Among 9 crystals that contain nickel, a crystal with a density of states near the Fermi level of 0.299 states/eV per atom, within 0.020 states/eV per atom, is sought. The candidates are calculated individually with LDA in Elk 10.4.9. The crystal structures had been relaxed beforehand with PBE.

The table below gives the known mean atomic mass for every candidate.

| candidate | mean atomic mass (u) |
|---|---|
| TiZnNiCu (P4mm) | 58.87 |
| Zr2NiP (P2_1/m) | 68.03 |
| NiSi (Pmmn) | 43.39 |
| Ni3AgBi (P-6m2) | 98.59 |
| Al2NiCu (P4mm) | 44.05 |
| TiAlCoNi (P4mm) | 48.12 |
| NiSi (P2_13) | 43.39 |
| TaAlCoNi (P4mm) | 81.39 |
| GaNi3Bi (P-6m2) | 90.96 |

In earlier results for crystals that contain nickel, the mean atomic mass and the density of states near the Fermi level mostly rise together, so that a higher mean atomic mass tends to accompany a higher density of states near the Fermi level. This informs the choice of candidate. Calculation begins with TiZnNiCu, which gives 0.759 states/eV per atom. Being too high, the last result points to a lower mean atomic mass. NiSi (Pmmn), with 43.39 u, is calculated next and gives 0.287 states/eV per atom. Since the value is sufficiently close to the target of 0.299 states/eV per atom, this is the crystal that was being looked for. The search required two runs.